### A target bulk modulus among crystals that contain oxygen

The task is to find a crystal with a bulk modulus of 119 GPa, within 5 GPa, among 11 crystals that contain oxygen. Each candidate is calculated separately with MACE-MPA-0 in MACE 0.3.16. Earlier calculations give the formation energy of every candidate. These values are collected in the following table.

| candidate | structure | formation energy (eV/atom) |
|---|---|---|
| SrNb3O6 | R3m | -2.2600 |
| Ge3PbO8 | C2/m | -1.5134 |
| Na2TeO | P31m | -1.0463 |
| Mg3CO | Cmme | -0.5567 |
| AlGaBi2O6 | R3 | -1.9417 |
| KLaTiRuO6 | P4mm | -2.5297 |
| Sc3InO6 | R3 | -3.1767 |
| TaAlO4 | Cmmm | -3.0560 |
| LaAuO2 | Pnnm | -2.1705 |
| Ca4AsPO | P4/mmm | -1.7306 |
| TaSbO4 | Cmmm | -2.2262 |

Among crystals that contain oxygen, a higher formation energy has in earlier results mostly gone together with a lower bulk modulus. The search draws on this tendency. We begin with LaAuO2, which gives 72 GPa. The value lies below the target. A lower formation energy is called for, and TaAlO4, at -3.0560 eV/atom, gives 202 GPa. Through the two latest results we draw a straight line, which meets the target near a formation energy of -2.4906 eV/atom. We take KLaTiRuO6, with -2.5297 eV/atom, and obtain 172 GPa. Too high a result points to a crystal with a higher formation energy. The choice is TaSbO4, with -2.2262 eV/atom. It yields 151 GPa. The rule that guided the search, together with the results obtained, points to a formation energy between -2.2262 eV/atom and -2.1705 eV/atom. No candidate that remains untried has a formation energy in this range. The search therefore ends here without a result. Of the crystals computed, TaSbO4 came closest, with 151 GPa.